## Finding the pressure at which KSc2CuO4 (C2/m) reaches a target density

Calculations at the PBEsol level in GPAW 26.7.0 were used to locate the pressure at which KSc2CuO4 (C2/m) attains a density of 4.059 g/cm³, to within 0.020 g/cm³. Runs can be carried out only at 0, 2, 4 and 8 GPa, with no intermediate settings.

A first calculation at 0 GPa gives a value of 3.993 g/cm³. So far the value is too low. It is known that pressure raises the density, and the search therefore continues with 2 GPa, for which we obtain 4.099 g/cm³. The search ends without a setting inside the tolerance. The neighbouring settings 0 GPa and 2 GPa give results on either side of 4.059 g/cm³, and of these, 2 GPa is the closer, with 4.099 g/cm³. Linear interpolation between the two gives about 1.2 GPa for the target.